## Crystals of four elements screened for a target minimum direct gap

Task: among 10 crystals of four elements, find one with a minimum direct gap of 0.7 eV ± 0.1 eV. Candidates are calculated one by one with PBE+D3(BJ) in VASP 6.6.1. For reference, the formation energy of each candidate, known from previous calculations, is tabulated here.

| candidate | structure | formation energy (eV/atom) |
|---|---|---|
| Al2SbAsO8 | P222 | −1.6358 |
| Au2PH2Cl | Pm | 0.0799 |
| Ga2CdSiO6 | P-3m1 | −1.6770 |
| LiLuH2F2 | R3m | −2.0004 |
| ZrHfSn2S8 | Pm | −1.0753 |
| KCuH2O2 | C2 | −0.9782 |
| Mo4TeSe6S | Pm | −0.6581 |
| InBi3Te3Se3 | R3m | −0.3122 |
| Al4SbAs2P | Amm2 | −0.3229 |
| Li3AgAuBr5 | Imm2 | −1.1028 |

In earlier results for crystals of four elements, the minimum direct gap is mostly smaller where the formation energy is higher. This was taken as a guide for the search among crystals of four elements. Al2SbAsO8 is calculated first: 2.6 eV. Above target, hence a candidate with a higher formation energy: Al4SbAs2P (formation energy −0.3229 eV/atom) gives 0.7 eV. This crystal is the one sought, and the search ends here.